## Search over strain along [010] under uniaxial stress for the target volume per atom of NaLaZn2Cd2P4 (Pm)

This entry tracks a search for the strain along [010] under uniaxial stress that brings the volume per atom of NaLaZn2Cd2P4 (Pm) to 21.02 Å³, within 0.01 Å³, using PBEsol calculations in VASP. Bear in mind that we can only look at 0, +1, +2 and +3 %, since those are the settings for which runs can be done here.

Starting from 0 %, the first result is 20.84 Å³.

The value so far is too low. Since stretching a crystal usually gives it more volume, the next setting to try is +2 %, which gives 21.02 Å³.

That is close enough to the target of 21.02 Å³, and the search ends.